### Finding the strain along a shortest lattice vector under uniaxial stress that gives Bi2Te2S (single layer) a chosen film height

We want the strain along a shortest lattice vector under uniaxial stress at which Bi2Te2S (single layer) has a film height of 7.005 Å. A deviation of up to 0.007 Å is acceptable. The calculations use PET-OMat-S in UPET 0.3.1. Runs are available only at 0, +1.2, +2.4 and +3.6 %.

We begin at +3.6 %. The result is 6.920 Å. The first run used an extreme setting. Its value is too low. Only settings on one side remain. The next run uses +2.4 %. It gives 6.953 Å. Fitting a straight line to the last two runs gives about +0.5 %. So the next run is at 0 %. It gives 7.021 Å. The results at 0 % and +2.4 % bracket the target. We try +1.2 %, which lies between them. The result is 6.986 Å. The target, 7.005 Å, falls between the results for 0 % and +1.2 %. These two settings are neighbours. Neither run comes within the tolerance. 0 % is closest, with 7.021 Å. Linear interpolation puts the target at about +0.5 %.